### Finding the biaxial strain in the (001) plane that gives Sr2TiMoO6 (I4/m) a wanted mean nearest-neighbour distance

We want to find the biaxial strain in the (001) plane at which Sr2TiMoO6 (I4/m) attains a mean nearest-neighbour distance of 2.084 Å, to within 0.002 Å. This is done with a series of calculations using PBEsol in the unnamed plane-wave code. In answering it, we can draw only on calculations at -1.5, 0, +1.5 and +3 %, the settings at which runs are possible.

At 0 %, the initial run gives a value of 2.113 Å.

The result up to this point is too high. It is known that stretching a crystal usually moves its atoms apart, so the setting has to be shifted accordingly, and with -1.5 % the calculation gives 2.085 Å. That is within the tolerance around the target of 2.084 Å, which brings the search to an end.